**Tuning the density of KInS2 (R-3m) by biaxial strain in the (0001) plane**

Using MACE-MPA-0 in MACE, we search for the biaxial strain in the (0001) plane at which KInS2 (R-3m) has a density of 3.725 g/cm³, to within 0.006 g/cm³. Calculations are available only at -0.75, 0, +0.75 and +1.5 %.

We begin at +0.75 %, which gives 3.646 g/cm³. The value so far is too low. Since stretching a crystal usually lowers its density, the next run used 0 %, which gave 3.685 g/cm³. From the last two runs, a linear estimate puts the target at about -0.77 %. The closest available setting is -0.75 %, which gives 3.724 g/cm³. This value falls within the tolerance, and no further runs are needed.

The following table summarizes all runs in the order in which they were carried out.

| strain (%) | density (g/cm³) |
|---|---|
| 0.75 | 3.646 |
| 0 | 3.685 |
| -0.75 | 3.724 |